An elastic constant C11 of 296.7 GPa, within 5.0 GPa, is sought among 8 crystals that contain calcium. The elastic constant C11 of each candidate is obtained separately from a rev-vdW-DF2 calculation in CP2K. The following table gives, for each candidate, the volume per atom obtained in earlier calculations.

| candidate | volume per atom (Å³) |
|---|---|
| Ca3Te2Se (P-6m2) | 30.4 |
| CaTe (rock salt) | 32.1 |
| CaYSbS (P4/mmm) | 26.9 |
| CaHfAs2 (R-3m) | 22.8 |
| CaGeO3 (cubic perovskite) | 10.9 |
| CaAl2 (cubic Laves) | 21.4 |
| CaYAsS (P4/mmm) | 23.8 |
| CaO (rock salt) | 14.0 |

Among crystals that contain calcium, a larger volume per atom has generally gone together with a lower elastic constant C11 in earlier results, which helps to decide which candidate to try.

The crystal CaYSbS comes first, and its elastic constant C11 turns out to be 105.2 GPa. To bring the result up, a crystal with a smaller volume per atom is needed, and CaGeO3, with a volume per atom of 10.9 Å³, gives 298.0 GPa. This meets the target of 296.7 GPa within the tolerance, so this crystal is the match, after two runs.